At which biaxial strain in the (11-20) plane does the band gap of YGaN2 (P3m1) come to 0.92 eV, within 0.01 eV? We answer this with LDA calculations in VASP. We can only run the calculation at -2.25, -1.5, -0.75 and 0 %.

At 0 %, the first run gives 1.03 eV. A first run at the outermost setting gave a value that was too high. The only way to go from there is toward the other end, so we tried -1.5 % next and got 0.97 eV.

A linear estimate based on the last two runs gives about -2.75 %. The closest available choice is -2.25 %, which yields 0.92 eV. That is inside the tolerance for a target of 0.92 eV, so we stop after three runs.